# Step by step: choosing the share of Al replaced by Ge for a wanted distance to the site's neighbours in SrAl4 (I4/mmm)

In this example we wanted to know at which share of Al replaced by Ge the distance to the site's neighbours of SrAl4 (I4/mmm) reached 2.6637 Å, within 0.0006 Å. We answered this with MACE-MPA-0 calculations in MACE. We could only run calculations at 0, 2.78, 5 and 12.5 %, so we limited the search to these settings.

We began with a run at 0 %, which gave 2.6713 Å.

We had started at one end of the range, and the result there was already too high. Because no setting lay further out on that side, the search could only continue in the other direction. The next run used 2.78 % and returned 2.6640 Å. This met the target of 2.6637 Å within the tolerance, so we stopped.